**The biaxial strain in the (001) plane at which Sr2TiSnO6 (I4/m) attains a given mean nearest-neighbour distance**

Calculations with PBE in GPAW serve to find the biaxial strain in the (001) plane at which the mean nearest-neighbour distance of Sr2TiSnO6 (I4/m) equals 2.106 Å within 0.002 Å. Runs could be performed at -2.4, -1.2, 0, +1.2 and +2.4 % and at no other settings.

The search starts at 0 %, which gives 2.117 Å.

It is known that stretching a crystal usually moves its atoms apart. As the current value is too high, the next run uses −2.4 % and gives 2.096 Å.

A straight line through the last two runs reaches the target at about −1.3 %. The nearest available setting, −1.2 %, gives 2.106 Å.

This is close enough to the target, and three runs suffice.